Which of the films that contain arsenic meets an electron affinity target

Question: which of 8 films that contain arsenic has an electron affinity of 4.5 eV, within 0.1 eV? The electron affinity is calculated for one candidate at a time with PBEsol in Quantum ESPRESSO 7.5. Band gap of each candidate, from earlier calculations:

| candidate | crystal structure | film | band gap (eV) |
|---|---|---|---|
| Ga3InAs2P2(010) | Cm | 10.0 Å | 0.81 |
| AlGa2AsP2(11-20) | P3m1 | 9.8 Å | 0.78 |
| Al3B5As2N10(11-20) | – | 7 Å, As at the surface | 2.01 |
| GaInBAs3(11-20) | P3m1 | 7.8 Å | 0.71 |
| AlGa2SbAs2(11-20) | P3m1 | 4.1 Å | 1.49 |
| In5Sb2As3(100) | I-4m2 | 8.9 Å | 0.61 |
| Ga3As2P(100) | I-4m2 | 7.9 Å | 0.94 |
| Al6SbAsP4(010) | Cm | 11.9 Å | 0.56 |

The choice of candidate relies on earlier results for films that contain arsenic, in which a larger band gap mostly came with a smaller electron affinity.

First run on GaInBAs3(11-20): 4.3 eV. Being below the target, this result points to a crystal with a smaller band gap. Al6SbAsP4(010), whose band gap is 0.56 eV, gives 4.5 eV. That matches the target within tolerance. The search ends with this crystal.